Calculations with MACE-MPA-0 in MACE were used to determine the pressure at which the lattice parameter a of Ti2NbVO8 (Cmm2) reaches 6.58 Å, within 0.01 Å. No settings other than 0, 3, 6 and 12 GPa were considered in the calculations.

First, a run at 0 GPa is performed, giving 6.60 Å. The next run used 6 GPa, which gave 6.55 Å. This setting was chosen on the side indicated by physics, since pressure usually shortens the lattice parameters and the preceding value was too high. A straight line through the last two runs reaches the target at about 2.4 GPa. The nearest available setting is 3 GPa, which gives 6.57 Å. The target 6.58 Å is thereby reached within the tolerance, and no further runs were made.